Calculations with r2SCAN in the unnamed code are used to search 8 crystals that contain silicon. The target is an effective hole mass of 0.72 mₑ, with a tolerance of 0.09 mₑ. One candidate is calculated at a time. Earlier calculations give the band gap for every candidate. The following table lists them.

| candidate | structure | band gap (eV) |
|---|---|---|
| Zn2Cd2SiGeS8 | C2/m | 0.4 |
| SiGeSn2O8 | P2/m | 2.3 |
| SiGeO4 | C222_1 | 5.2 |
| MgSiSbAs | P-4 | 1.3 |
| HfSiGe2O8 | C2/m | 3.2 |
| Zn2SiSnP4 | I-4 | 1.5 |
| SiGe11 | Cm | 0.5 |
| TiSi2GeO8 | C2 | 5.0 |

We draw on earlier results for crystals that contain silicon. In these, a larger band gap usually comes with a larger effective hole mass. The search is guided accordingly.

We begin with MgSiSbAs. The result is 0.23 mₑ. This is too low. The next candidate should have a larger band gap. We take SiGeSn2O8, with a band gap of 2.3 eV. It gives 1.41 mₑ. A linear estimate from the last two results points to a band gap near 1.7 eV. The closest candidate left is Zn2SiSnP4, with 1.5 eV. Its value is 0.26 mₑ. The search ends here without a match. The results so far, together with the rule that guided the search, place the wanted crystal at a band gap between 1.5 eV and 2.3 eV. None of the untried candidates lies in that range. The closest result was that of Zn2SiSnP4, at 0.26 mₑ.